**The pressure at which LiNbO3 (R3c) reaches the lattice parameter a I was after**

My question here is simple: what pressure brings the lattice parameter a of LiNbO3 (R3c) to 5.1427 Å, give or take 0.0090 Å? To find out, I ran PBE calculations in SIESTA. I could only run the calculations at 0, 1.5, 3 and 6 GPa, so the answer has to come from those settings.

I started at 0 GPa and got 5.2134 Å. So far the value was too high. It is well established that pressure usually shortens the lattice parameters, so the next setting to try was 1.5 GPa, and it gave 5.1858 Å. Fitting a straight line to the last two runs points to about 3.8 GPa. The nearest setting, 3 GPa, gives 5.1618 Å. Still not there, although the trend is right. A step further, to 6 GPa, gives 5.1188 Å. Here the search comes up empty. The results for 3 GPa and 6 GPa, two neighbouring settings, lie on either side of the target of 5.1427 Å, but both fall outside the tolerance. 3 GPa is the closer, giving 5.1618 Å, and a straight line between the two reaches the target near 4.3 GPa.